Volume per atom of SnTe (rock salt) as a function of biaxial strain in the (0001) plane

The aim is to find the biaxial strain in the (0001) plane at which the volume per atom of SnTe (rock salt) reaches 31.52 Å³, within 0.03 Å³. This is determined by calculations with PBEsol in GPAW. The admissible settings for a run are limited to 0, +0.75, +1.5 and +2.25 %.

The initial run is made at 0 % and gives 30.88 Å³. At this stage the result was too low. It is known that stretching a crystal usually gives it more volume. Accordingly, the search moved to +0.75 %, where the calculated value was 31.10 Å³. Drawing a straight line through the two latest results gives about +2.18 % for the target. The run is made at +2.25 %, the nearest available setting, and yields 31.54 Å³. This satisfies the tolerance. In total the search comprised three runs.

The following table gives all runs in order of execution.

\begin{tabular}{lr}
\hline
strain (\%) & volume per atom (Å³) \\
\hline
0 & 30.88 \\
0.75 & 31.10 \\
2.25 & 31.54 \\
\hline
\end{tabular}